Among 13 films with (11-20) faces, we look for an ionisation energy of 5.861 eV, within 0.070 eV, by computing one candidate at a time with AM05 in SIESTA 5.4.2. We relax all crystal structures with PBEsol before these calculations.

For each candidate, the band gap is known from earlier calculations, as the following table shows.

```
candidate           crystal structure   film  band gap (eV)
Ge3TeSeS(11-20)                  P3m1  4.0 Å           1.09
GaInSbAs(11-20)                  P3m1  6.4 Å           0.42
In2AsN(11-20)                    P3m1  5.8 Å           0.44
ZnHgS2(11-20)                    P3m1  7.9 Å           1.85
GaIn2Sb3(11-20)                  P3m1  9.0 Å           0.78
InAgGe2O6(11-20)                  R-3  5.2 Å           0.98
AlInP2(11-20)                     R3m  6.0 Å           0.53
Cd2Hg2Te3Se(11-20)               P3m1  6.8 Å           1.65
Al2O3(11-20)                      R3m  9.0 Å           3.34
ScInN2(11-20)                    P3m1  5.3 Å           1.02
YInTeSe(11-20)                    R3m  6.3 Å           1.13
GaInSb2(11-20)                   P3m1  4.4 Å           1.39
ZnCdSe2(11-20)                    R3m  4.1 Å           2.49
```

Among films with (11-20) faces, earlier results indicate that the band gap and the ionisation energy mostly rise together, with a larger band gap pointing to a higher ionisation energy. This guides the search. The search begins with InAgGe2O6(11-20), which yields 5.622 eV. The result lies below the target, which points to YInTeSe(11-20) with its larger band gap of 1.13 eV. It yields 4.119 eV. With YInTeSe(11-20), the value moves the wrong way, which shows that factors besides the band gap matter. We proceed with further candidates. To bring the value up, we move to Al2O3(11-20), which has a larger band gap (3.34 eV). Its result is 6.712 eV. From a straight line through the two most recent results, the target corresponds to a band gap of about 2.61 eV. The closest remaining crystal is ZnCdSe2(11-20) (2.49 eV), with a result of 5.848 eV. This makes it the crystal sought, and the search stops here.